Finding the biaxial strain in the (0001) plane that gives Ti3AlC2 (P6_3/mmc) a target strain normal to the plane

The target here is a strain normal to the plane of -0.21 % for Ti3AlC2 (P6_3/mmc), accepted within 0.05 %. Runs at different values of the biaxial strain in the (0001) plane are calculated with PBEsol in SIESTA until one meets it. Runs are available only at the following settings: -1, -0.5, +0.5 and +1 %.

Starting at +1 %, the calculation returns -0.45 %. Because a crystal that is stretched in a plane usually gets thinner across it, and the value so far is too low, the workflow moves to -0.5 %. This run gives 0.23 %. A linear estimate from the last two results places the target near +0.47 %. The next run is therefore at +0.5 %, the closest setting available, and it gives -0.23 %. The search is complete after three runs, because this value is within the tolerance.